Setting the band gap of BN (Fmm2) by varying the pressure

The aim is the pressure at which BN (Fmm2) has a band gap of 3.09 eV, to within 0.02 eV. Calculations use rev-vdW-DF2 in VASP. Only the settings 0, 1, 2, 3 and 4 GPa are available for calculation, and no values in between can be run.

A first run at 0 GPa yields 3.35 eV. The first run used the setting at one end of the range, and its result was too high. Only settings on one side remain, so the next run used 1 GPa, which gave 3.21 eV. A straight line through the last two runs reaches the target at about 1.9 GPa. The nearest available setting, 2 GPa, gives 3.09 eV. Since the result is within the tolerance, the search ends.